### Tuning the volume per atom of TaWC2 (C2/m) by biaxial strain in the (001) plane

Using MACE and MACE-MPA-0, a series of runs was performed on TaWC2 (C2/m) to locate the biaxial strain in the (001) plane at which its volume per atom equals 10.800 Å³ within 0.010 Å³. The available settings are limited to -2.25, -1.5, -0.75 and 0 %.

The value obtained at 0 %, the starting point, is 10.896 Å³.

So far the value is too high. It is known that stretching a crystal usually gives it more volume. The search therefore continues with -0.75 %, and the result is 10.805 Å³.

With 10.805 Å³ at -0.75 %, the target of 10.800 Å³ is met after two runs.